This report tracks a search: we vary the biaxial strain in the (001) plane for Ba2TiPbO6 (Amm2) until its effective electron mass reaches 0.386 mₑ within 0.002 mₑ, calculating with LDA+U in the unnamed code. We restrict the search to -1.5, 0, +1.5 and +3 %, since the setup allows runs at these settings only.

Our first run uses 0 % and returns 0.419 mₑ.

Since the value is too high and one point gives no direction, we make a second run at +3 %. It yields 0.380 mₑ.

With the target bracketed by 0 % and +3 %, we choose +1.5 % next and obtain 0.385 mₑ.

This falls within the tolerance, which completes the search in three runs.

An interpolation between the runs puts the exact value of 0.386 mₑ at about +1.46 %.